Screening crystals that contain zirconium for a given density

Among 13 crystals that contain zirconium, one is sought whose density equals 9.154 g/cm³ within 0.200 g/cm³. Each candidate is calculated in turn with CHGNet 0.3.0 in the chgnet package. The mean atomic mass of each candidate is already known and is listed in the table below.

| candidate | mean atomic mass (u) |
|---|---|
| PbZrO3 (P4mm) | 69.28 |
| ZrHfN2 (R-3m) | 74.43 |
| Ba2ZrTiO6 (P4/mmm) | 50.97 |
| ZrTaSiN (R3m) | 78.57 |
| SrZrO3 (Cmcm) | 45.37 |
| ZrRu (CsCl type) | 96.15 |
| Zr2SN2 (P-3m1) | 48.50 |
| ZrGeO4 (P2/c) | 37.98 |
| Sr3ZrHf2O9 (P4/mmm) | 57.00 |
| Zr3TiO8 (I-42m) | 37.46 |
| SrZrAl2O6 (Imm2) | 32.88 |
| ZrHf3O8 (Cmmm) | 62.89 |
| ZrCuSi2 (P4/nmm) | 52.73 |

Among crystals that contain zirconium, a higher mean atomic mass has mostly gone with a higher density in earlier results, and the search makes use of this. The first calculation is made for ZrTaSiN and yields 8.937 g/cm³. Since the result is below the target, a crystal with a higher mean atomic mass is chosen next. This is ZrRu, whose mean atomic mass is 96.15 u, and its result is 9.056 g/cm³. This crystal meets the target of 9.154 g/cm³ within the tolerance, and the search ends after two runs.